**Selecting from crystals that contain tin by density**

The task is to find, among 10 crystals that contain tin, a crystal whose density is 5.4 g/cm³, within 0.2 g/cm³. Each candidate is calculated in turn with PBE as implemented in the unnamed code. The following table gives the mean atomic mass, which is known for all candidates.

| candidate | structure | mean atomic mass (u) |
|---|---|---|
| SnO2 | Imm2 | 50.2 |
| La2SnO4 | I4mm | 65.8 |
| SnP5 | P6/mmm | 45.6 |
| SnBi2O5 | Pmmn | 77.1 |
| CuSnO | Pmmm | 66.1 |
| SnC4 | P-3m1 | 33.4 |
| Li2Sn | P-3m1 | 44.2 |
| Sn3C | Cu3Au type | 92.0 |
| MgSn2N2 | P-4m2 | 57.9 |
| SiSn2 | P6/mmm | 88.5 |

The choice of the next candidate follows a tendency seen in earlier results for crystals that contain tin, where a higher mean atomic mass mostly goes with a higher density.

Starting with SnP5, we obtain a density of 2.8 g/cm³.

The value falls short of the target, so we turn to a higher mean atomic mass and calculate SnBi2O5 (77.1 u), which yields 8.4 g/cm³.

A linear estimate from the last two results places the target near a mean atomic mass of 60.2 u. The closest remaining candidate is MgSn2N2 (57.9 u), which yields 5.3 g/cm³.

For MgSn2N2 we obtain 5.3 g/cm³, which meets the target after three runs.